Question: which of 12 crystals of 5 elements has an effective hole mass of 2.216 mₑ, within 0.080 mₑ? The effective hole mass is calculated for one candidate at a time with AM05 in SIESTA.

Band gap of each candidate, from earlier calculations:

```
candidate           band gap (eV)
KNa2Ti2AgO6 (C2)            1.962
Ti2Tl2AsPSe10 (Cm)          0.720
ScAlGaIn3N6 (Cm)            1.014
ZrHfSiGeO8 (Pmmm)           1.287
NaLiTaNbO6 (R3)             3.075
MgCd4HgSe4S2 (Cm)           0.872
CuAg2TeS3Cl (Cm)            0.977
SrLi2TaNbO7 (I4mm)          1.481
Cu2AgTeS3Cl (Cm)            0.827
MgZn3Te2SeS (Pm)            1.131
Mg3ZnTe2SeS (Pm)            1.403
KLaZrTiO6 (I-4)             2.605
```

The choice of candidate relies on earlier results for crystals of 5 elements, in which a larger band gap mostly came with a larger effective hole mass.

1. First candidate: SrLi2TaNbO7, with an effective hole mass of 1.562 mₑ.
2. Since the value is below the target, KNa2Ti2AgO6 follows, with its larger band gap of 1.962 eV. It gives 2.165 mₑ.

The target was 2.216 mₑ, and this crystal meets it. Search stopped after two runs.